On the share of Zn replaced by Cd required for a given effective electron mass of MgZn3O4 (Amm2)

This section seeks the share of Zn replaced by Cd that brings the effective electron mass of MgZn3O4 (Amm2) to 0.19 mₑ within 0.01 mₑ, using a series of PBEsol+D3 calculations in SIESTA. Prior to these calculations, all structures were relaxed with r2SCAN. The set of settings at which calculations were possible is limited to 0, 33.3, 66.7 and 100 %.

At 0 %, the initial run yields 0.22 mₑ. A value that is too high at an extreme setting leaves only one direction open. Accordingly, 66.7 % was examined next, and it gave 0.15 mₑ.

A linear estimate from the last two runs places the target near 29 %. The closest setting that can be used is 33.3 %, and there the value is 0.19 mₑ. Since this agrees with the target of 0.19 mₑ to within the tolerance, the search concludes after three runs.

The runs described above are collected in the following table, in the order in which they were carried out.

| share replaced (%) | electron mass (mₑ) |
|---|---|
| 0 | 0.22 |
| 66.7 | 0.15 |
| 33.3 | 0.19 |